## A search among crystals that contain tantalum for a given density of states near the Fermi level

The question is which of the 11 crystals that contain tantalum reaches a density of states near the Fermi level of 0.42 states/eV per atom within 0.01 states/eV per atom. Each candidate gets its own calculation with PBEsol in VASP 6.6.1.

Earlier calculations provide the mean nearest-neighbour distance of every candidate. The table shows them.

```
candidate   structure  mean nearest-neighbour distance (Å)
TaW2Ge6          C222                               2.6281
HfTa2O6         P-3m1                               2.1246
Ta3Nb2C5         C2/m                               2.2136
TaVBe2C2        P-6m2                               1.9602
Ta3Nb2C5         Immm                               2.2190
HfTaRu4Si4     P4/mmm                               2.4519
ScTi6Ta         P-6m2                               2.8643
TaNb3Se6           Pm                               2.5631
TaW2Mo3          Cmm2                               2.7101
Ta3NbN2          P3m1                               2.1553
TaNbMo4          Cmmm                               2.7297
```

In crystals that contain tantalum, mean nearest-neighbour distance and density of states near the Fermi level mostly rise together, according to earlier results. So a larger mean nearest-neighbour distance points to a higher density of states near the Fermi level. This guides the choice. The first candidate is Ta3Nb2C5 (Immm). Its density of states near the Fermi level comes out at 0.33 states/eV per atom. The value is too low. So the next pick is TaNb3Se6, whose mean nearest-neighbour distance is larger, at 2.5631 Å. It gives 0.42 states/eV per atom. TaNb3Se6 gives 0.42 states/eV per atom, which meets the target of 0.42 states/eV per atom. The search needed two runs.